Among 11 crystals that contain aluminium, a crystal with a bulk modulus of 57.8 GPa, within 7.0 GPa, is sought. Calculations with PET-OMat-S+D3(BJ) in UPET are carried out for one candidate after another. Listed below, for each candidate, is the mean nearest-neighbour distance as obtained in earlier calculations.

```
candidate,structure,mean nearest-neighbour distance (Å)
Al5InAs6,C222,2.4694
Al7GaTe4Se4,R3m,2.5394
Al3GaTe2Se2,P3m1,2.5307
InAlN2,P-4m2,1.9773
Al5As2P3,R3m,2.3825
AlSe,P6_3mc,2.4558
Al6GaAs7,I-4m2,2.4546
Sc3AlIn2N6,P2/m,2.1971
ScAlIn2N4,P2/m,2.1826
Al2InAsP2,Imm2,2.4057
ScAlGa2In2N6,P1,1.9736
```

For crystals that contain aluminium, earlier results indicate that the bulk modulus mostly falls as the mean nearest-neighbour distance rises. Candidates were therefore chosen on this basis. First, ScAlIn2N4 is calculated, giving a bulk modulus of 198.8 GPa. With the result too high, Al7GaTe4Se4 is taken next, as its mean nearest-neighbour distance of 2.5394 Å is larger. It gives 26.6 GPa. A straight line through the last two results puts the target at a mean nearest-neighbour distance of about 2.4748 Å. Of the remaining candidates, Al5InAs6 comes closest (2.4694 Å), and it gives 69.8 GPa. A crystal with a larger mean nearest-neighbour distance is required, as the last value is too high. Al3GaTe2Se2, whose mean nearest-neighbour distance is 2.5307 Å, yields 27.5 GPa. For the mean nearest-neighbour distance, the data obtained so far and the rule guiding the search place the wanted crystal between 2.4694 Å and 2.5307 Å. No untried candidate is found in this range, and the search is therefore closed without a match. Across four runs, the result nearest to 57.8 GPa was recorded for Al5InAs6, at 69.8 GPa.